Which of 12 crystals of four elements reaches a Debye temperature of 271.8 K, to within 20.0 K? Candidates are calculated in turn with MACE-MPA-0 in MACE 0.3.16.

The following table collects the mean nearest-neighbour distance of each candidate from earlier calculations.

| candidate | structure | mean nearest-neighbour distance (Å) |
|---|---|---|
| K2SrC2O6 | R-3m | 1.702 |
| AuPdSnBi | P3m1 | 2.793 |
| BeCoNiGe | F-43m | 2.387 |
| MnFe2Co2Ni7 | P2/m | 2.494 |
| Ba2ZrTiSe6 | Fm-3m | 2.762 |
| La2AlFeO6 | P4/mmm | 2.075 |
| NaGa2AgTe4 | I-4 | 2.736 |
| NaSrSn2O6 | Cmmm | 2.173 |
| La8SeS7O4 | P1 | 2.604 |
| Pt5RuSiGe2 | Pm | 2.457 |
| KYSn2O6 | Fm-3m | 2.203 |
| Zr3HfV2N6 | P-3m1 | 2.202 |

For crystals of four elements, earlier results link a larger mean nearest-neighbour distance with a lower Debye temperature in most cases, which indicates where to look next.

1. The first candidate is KYSn2O6, with a Debye temperature of 545.5 K.
2. With the result above the target, the search moves to a larger mean nearest-neighbour distance and takes NaGa2AgTe4 (2.736 Å), which gives 143.4 K.
3. From a linear estimate, the target should correspond to a mean nearest-neighbour distance of about 2.566 Å. Next is La8SeS7O4, whose mean nearest-neighbour distance of 2.604 Å is nearest to that, giving 282.9 K.

The search therefore ends here, with this crystal as the one sought.